Runs with PBE in Quantum ESPRESSO determine the biaxial strain in the (110) plane at which LiNiO2 (P4/mmm) has a mean nearest-neighbour distance of 1.90 Å, within 0.01 Å. Runs are possible at -0.75, 0, +0.75 and +1.5 % only.

At +0.75 %, the first calculation gives 1.93 Å. The value so far is too high. Since stretching a crystal usually moves its atoms apart, the search moves to 0 %, which gives 1.92 Å. The last step moved the right way but not far enough, so the next run goes further, to -0.75 %. It gives 1.90 Å. With this result inside the tolerance, the search concludes after three runs.

The table below lists every run described above, in the order of execution.

```
strain (%)  mean nearest-neighbour distance (Å)
0.75                                       1.93
0                                          1.92
-0.75                                      1.90
```